Which biaxial strain in the (110) plane gives the wanted minimum direct gap for Ba2TiSnO6 (P4/mmm)

The minimum direct gap of Ba2TiSnO6 (P4/mmm) should come to 1.55 eV, within 0.02 eV. I searched for the biaxial strain in the (110) plane that does this, using PBE in SIESTA. We can only run it at -1, -0.5, 0, +0.5 and +1 %.

First I tried +0.5 %. The result was 1.66 eV. That is too high. One run doesn't tell which way to go, so I ran a second one at +1 %. It gave 1.55 eV. This lies within the tolerance of the target. The search took two runs.